**A survey of films with (010) faces in search of a wanted electron affinity**

To find a crystal among 9 films with (010) faces whose electron affinity is 3.58 eV, within 0.07 eV, we run PBEsol calculations in VASP for one candidate at a time.

For each candidate the band gap is already known from earlier calculations. These values are collected below.

```
candidate           crystal structure             film  band gap (eV)
Si3Ge2Sn(010)                    Imm2  8.1 Å, H-capped          0.807
Ge2BiSbTe5(010)                    Cm            6.0 Å          0.633
Al3GaIn2As3P3(010)                 Cm            6.1 Å          0.417
AlGa2In2As5(010)                   Cm            8.2 Å          1.092
Mg4TeSe3(010)                      Cm            8.6 Å          2.605
Al2GaInS6(010)                     Cm            7.4 Å          0.719
AlAuAsBr(010)                      Cc           22.8 Å          1.587
NaLi2Sc3N3Cl3(010)                 Cm           10.0 Å          2.458
Sc2InN3(010)                     Immm            6.8 Å          1.089
```

Earlier results for films with (010) faces show that those with a larger band gap mostly have a smaller electron affinity. This guides the choice of the next candidate.

The first candidate is Al2GaInS6(010), and its electron affinity comes out as 4.70 eV.

Since the result is too high, we move to AlAuAsBr(010), whose band gap of 1.587 eV is larger. Its result is 3.61 eV.

That settles the search: this crystal is the one that was looked for.